The task was to set the strain along [100] under uniaxial stress so that LiLaPbP2 (Pmmm) had a density of 6.25 g/cm³, within 0.01 g/cm³. Calculations with PET-MAD-S 1.6 in UPET 0.3.1 answered it. The answer had to come from runs at -0.75, 0, +0.75 and +1.5 %. Those were the only settings allowed.

At 0 %, the first run gave 6.22 g/cm³.

Stretching a crystal usually lowers its density. The value so far was too low, so this fixed the side to search. We ran -0.75 % and obtained 6.25 g/cm³.

This was within the tolerance. The search stopped.